The task is to find which of 11 crystals that contain tin has a band gap of 1.652 eV, within 0.090 eV. The band gap is calculated for one candidate at a time with r2SCAN in VASP.

Values of volume per atom for each candidate, from earlier calculations, are listed below.

| candidate | structure | volume per atom (Å³) |
|---|---|---|
| Si2SnPbO8 | Cmmm | 10.30 |
| KSn2BiO6 | P4/mmm | 13.32 |
| Ni3CuAg2Sn2 | Pm | 14.75 |
| HfCd2Cu4SnS8 | Amm2 | 21.14 |
| SiGe3Sn2 | Cm | 26.07 |
| MgSnO2 | P2_1/m | 16.05 |
| Si7Sn2C | Cm | 20.13 |
| Zn4Si3SnP8 | C2 | 19.76 |
| Ba2Sn3PbO9 | P4/mmm | 13.96 |
| HfGeSn2N4 | Cm | 15.39 |
| Ag2Au2SnSb | Pmm2 | 22.76 |

Among crystals that contain tin, a larger volume per atom has mostly been found together with a smaller band gap in earlier results. This trend is used to select candidates.

Starting with MgSnO2, the result is 2.141 eV. The result exceeds the target. The next candidate has a larger volume per atom: Zn4Si3SnP8 (19.76 Å³), which gives 1.570 eV. The result matches the target, which identifies this crystal as the one sought and ends the search.